The thickness of a film with (110) faces at which the work function of TiRu (CsCl type) attains 4.671 eV, within 0.008 eV, was located by means of PBEsol calculations in GPAW. Runs are available at 6.5, 8.6, 10.8 and 12.9 Å and at no other settings.

The first calculation, at 10.8 Å, gave 4.575 eV.

The result lies below the target. To establish the trend, a second point was calculated at 6.5 Å, giving 4.672 eV.

With this value inside the tolerance, the search was concluded.